Finding a crystal of the right density of states near the Fermi level among films with (001) faces

The question is which of 11 films with (001) faces has a density of states near the Fermi level of 0.53 states/eV per atom to within 0.02 states/eV per atom. The density of states near the Fermi level is obtained candidate by candidate from PBE calculations in Quantum ESPRESSO 7.5. Each candidate has already had its mean nearest-neighbour distance calculated, and these earlier results are summarised below.

\begin{tabular}{lrrr}
\hline
candidate & crystal structure & film & mean nearest-neighbour distance (Å) \\
\hline
ZrHf2C3(001) & Immm & 5.0 Å & 2.28 \\
CaSi(001) & Cmcm & 7.8 Å & 2.75 \\
Ti2FeS4(001) & C2/m & 5.3 Å & 2.39 \\
Hf2TaC3(001) & I4/mmm & 13.7 Å & 2.22 \\
VB(001) & Cmcm & 10.4 Å & 1.98 \\
LaSe(001) & rock salt & 12.2 Å & 3.01 \\
LaTe(001) & rock salt & 16.2 Å & 3.19 \\
Zr2HfN3(001) & I4/mmm & 20.6 Å & 2.25 \\
NbW2Si6(001) & C2/m & 9.0 Å & 2.54 \\
Nb5Fe2(001) & – & 12 Å, Fe at the surface & 2.72 \\
ZrTe(001) & Pnma & 14.1 Å & 2.89 \\
\hline
\end{tabular}

Within films with (001) faces, those with a larger mean nearest-neighbour distance have in earlier results mostly shown a higher density of states near the Fermi level, so the mean nearest-neighbour distance serves as a guide when choosing among the candidates.

1. The first candidate is LaSe(001), whose density of states near the Fermi level comes out at 0.67 states/eV per atom.
2. The value is too high. A smaller mean nearest-neighbour distance should help, so we take ZrTe(001), whose mean nearest-neighbour distance is 2.89 Å, and obtain 0.81 states/eV per atom.
3. The result for ZrTe(001) does not follow the expected trend and lies further from the target. So the mean nearest-neighbour distance is not all that counts, and the search goes on. Since the result is above the target, we turn to a crystal with a smaller mean nearest-neighbour distance, namely NbW2Si6(001) (2.54 Å). It gives 0.52 states/eV per atom.

This is the crystal we were looking for, so the search ends here after three runs.